**Finding the pressure that gives Ca2GeSnF8 (P4mm) a chosen density**

Our goal: tune the pressure until the density of Ca2GeSnF8 (P4mm) comes to 4.44 g/cm³, to within 0.02 g/cm³. Each run is an rVV10 calculation done in Quantum ESPRESSO 7.5. Keep in mind that runs are possible only at 0, 1, 2, 3 and 4 GPa, and at no other setting.

At 0 GPa, our first calculation comes out at 4.11 g/cm³.
Here the physics tells us where to go: pressure raises the density. Our value is too low, so we step to 2 GPa and get 4.30 g/cm³.
The direction was right, the step was too small. So we continue to 3 GPa and get 4.38 g/cm³.
If we draw a straight line through the last two points, it hits the target near 3.8 GPa. So we run at 4 GPa, the closest available setting, and get 4.45 g/cm³.
That is within the tolerance of the target, so the search ends here.

Every run mentioned so far appears in the table below, earliest first.

| pressure (GPa) | density (g/cm³) |
|---|---|
| 0 | 4.11 |
| 2 | 4.30 |
| 3 | 4.38 |
| 4 | 4.45 |